Using PBEsol in VASP 6.6.1, we look for the biaxial strain in its plane that brings the film height of Hf4Te4SeS3 (single layer) to 3.44 Å, within 0.01 Å. The answer has to come from a fixed set of settings, because runs are possible only at -2, -1, 0, +1 and +2 %.

At 0 %, our first run yields 3.40 Å. The result is below the target. To find the direction, we run at +1 % as well, and obtain 3.37 Å.

A linear estimate from the last two runs points to about -1.3 %. We run at -1 %, the closest setting we have, and get 3.44 Å. We are now within the tolerance, so no further run is needed. The search takes three runs in total.